## Finding the biaxial strain in the (0001) plane that gives SiO2 (P3_121) the wanted density

The question here is at which biaxial strain in the (0001) plane the density of SiO2 (P3_121) reaches 2.640 g/cm³, within 0.008 g/cm³. I answer it with calculations using Vashishta in LAMMPS 22 Jul 2025. Runs are possible only at the following settings: -1.5, 0, +1.5 and +3 %.

The first run, at -1.5 %, gives 2.701 g/cm³. The value so far is too high. Since stretching a crystal usually lowers its density, the next run moves to 0 %, which gives 2.644 g/cm³. This meets the target of 2.640 g/cm³ within the tolerance, which ends the search.